Goal: among 13 crystals that contain magnesium, find one whose mean nearest-neighbour distance is 1.963 Å within 0.030 Å. Calculations use PBEsol in VASP, one crystal at a time.

The table lists the known mean atomic mass of every candidate.

| candidate | structure | mean atomic mass (u) |
|---|---|---|
| MgZnS2 | Cm | 38.45 |
| MgAu2Sn2Pb | R3m | 143.81 |
| MgZn2HgO4 | Pm | 52.46 |
| MgCuTe2 | P3m1 | 85.76 |
| Mg3ZnSiGeO8 | P3m1 | 26.21 |
| MgCd5Se3S3 | Pm | 76.62 |
| Ca3MgS4 | Pm-3m | 34.10 |
| Mg2Co3Pt3C2 | P-4m2 | 83.47 |
| MgHF | P4/nmm | 14.77 |
| MgZnCd2TeS3 | Pm | 67.29 |
| MgIn2As | Cm | 82.22 |
| Mg3ZnSe4 | P-6m2 | 56.77 |
| MgTi4MnO8 | F-43m | 28.48 |

For crystals that contain magnesium, those with a higher mean atomic mass mostly have a larger mean nearest-neighbour distance. We use this to choose the next candidate.

First candidate: MgIn2As, with 2.750 Å. Since the result is too high, the next candidate has a lower mean atomic mass: Mg3ZnSiGeO8, at 26.21 u, giving 1.807 Å. From the last two results, a straight line gives about 35.48 u for the mean atomic mass. We take Ca3MgS4 (34.10 u) and get 2.772 Å. The linear estimate is a mean atomic mass of about 27.49 u. The closest remaining candidate is MgTi4MnO8, at 28.48 u, which gives 1.978 Å. That is the crystal we were after. The search ends.